The search covers 14 crystals of space group R32, with a target band gap of 2.1 eV and a tolerance of 0.2 eV. Calculations are made with LAK in VASP, one candidate at a time. Relaxation of the crystal structures had been carried out with PBEsol in advance.

Known values of the mean atomic mass for all candidates are as follows.

| candidate | mean atomic mass (u) |
|---|---|
| Zr3Hf2Al | 109.6 |
| YAlO3 | 32.8 |
| Cd5Sn | 113.5 |
| Ta3Nb3Pb2 | 154.5 |
| Sc2ZrPbO6 | 48.4 |
| ScAlO3 | 24.0 |
| La2ZrPbO6 | 67.2 |
| LaCo3B4O12 | 27.5 |
| Y2ZrPbO6 | 57.2 |
| LaSc2SbO6 | 44.7 |
| AgP2HO6 | 26.7 |
| BaAl2SnO6 | 40.6 |
| Au5Sb | 184.4 |
| Zr3Ta2Al | 110.4 |

For crystals of space group R32, earlier calculations indicate that the band gap is mostly smaller where the mean atomic mass is higher. Candidates are selected with this in mind.

1. The first candidate is ScAlO3, with a band gap of 5.3 eV.
2. Too high. A higher mean atomic mass is chosen next, that of Cd5Sn (113.5 u), which yields 0.0 eV.
3. From a straight line through the two latest results, a mean atomic mass of about 78.0 u is expected. Of the remaining crystals, La2ZrPbO6 (67.2 u) is nearest, giving 2.1 eV.

With three runs made in total, this crystal is identified as the one sought.